Which of 11 crystals of three elements has a Young's modulus of 102.9 GPa, within 5.0 GPa? The Young's modulus is calculated with MACE-MPA-0 in MACE, one candidate at a time.

The mean nearest-neighbour distance of each candidate is known from earlier calculations and is listed below.

```
candidate,mean nearest-neighbour distance (Å)
GaIn3P4 (Amm2),2.494
SnPb2Se3 (P-3m1),3.072
CsCdBr3 (cubic perovskite),3.056
HfTa2C3 (Immm),2.248
Pb3SeS2 (Immm),3.015
Si2PbN4 (Cc),1.799
CoMoGe (P-62m),2.430
TaNb3Sb4 (Pmm2),2.806
Y2SeO2 (P-3m1),2.433
AlNO4 (P3_221),1.449
CeNi4Pb (Cmmm),2.551
```

For crystals of three elements, earlier results suggest that a larger mean nearest-neighbour distance usually comes with a lower Young's modulus, so the choice follows that trend. For Pb3SeS2, chosen first, the result is 58.7 GPa. A candidate with a smaller mean nearest-neighbour distance should bring the value up. The next one is CeNi4Pb, whose mean nearest-neighbour distance is 2.551 Å, and it gives 105.7 GPa. Since this value is within the tolerance of the target, the crystal is the one sought, found after two runs.